We're searching for the biaxial strain in the (010) plane that gives Ti3GeO8 (Cmmm) a volume per atom of 10.907 Å³, plus or minus 0.040 Å³, by running PBE in VASP 6.6.1 at several settings. The set of possible runs is limited to -2.4, -1.2, 0, +1.2 and +2.4 %.

So first we try 0 %. That gives 10.464 Å³.
The value so far is too low. We know that stretching a crystal usually gives it more volume, so the next setting should lie on the side that corrects this. That points to +2.4 %, which gives 10.887 Å³.
This is close enough to the target of 10.907 Å³, and we can stop.